Finding a maximum zone-centre phonon frequency without LO shift match among crystals that contain rubidium

This search looks for a crystal among 14 crystals that contain rubidium whose maximum zone-centre phonon frequency without LO shift comes to 589 cm⁻¹, to within 30 cm⁻¹. Each is calculated in turn with MACE-MPA-0 in MACE.

Volume per atom of the candidates, from earlier calculations:

```
candidate    structure  volume per atom (Å³)
RbTiSeO           Pmm2                26.520
CsRbAgAsCl6      F-43m                29.414
RbLiTa2O6         Pmm2                13.273
RbMg4As2P       P4/mmm                25.491
RbMgBO3       P6_3/mmc                12.050
RbLiBi2O6           R3                14.942
Rb2PbO3           Cmcm                21.312
RbSe3Br            R3m                35.365
RbTe2O6          Fd-3m                16.259
RbLaSn2O6       P4/mmm                13.990
RbNaO           P4/nmm                22.999
RbGaTe2       P6_3/mmc                32.814
RbScCdN2         P-4m2                22.002
RbLuAsI            R3m                34.549
```

Among crystals that contain rubidium, earlier results link a larger volume per atom to a lower maximum zone-centre phonon frequency without LO shift in most cases. The search uses this to pick the next candidate.

The first crystal calculated is RbScCdN2, with a maximum zone-centre phonon frequency without LO shift of 473 cm⁻¹.

The result is below target, so RbTe2O6, with a smaller volume per atom of 16.259 Å³, is next. It gives 506 cm⁻¹.

Result too low. Next candidate RbLiTa2O6, volume per atom 13.273 Å³, smaller than before. Result 826 cm⁻¹.

Linear estimate: volume per atom near 15.485 Å³. RbLiBi2O6, at 14.942 Å³, is nearest among those left and gives 608 cm⁻¹.

Target met. This crystal ends the search after four runs.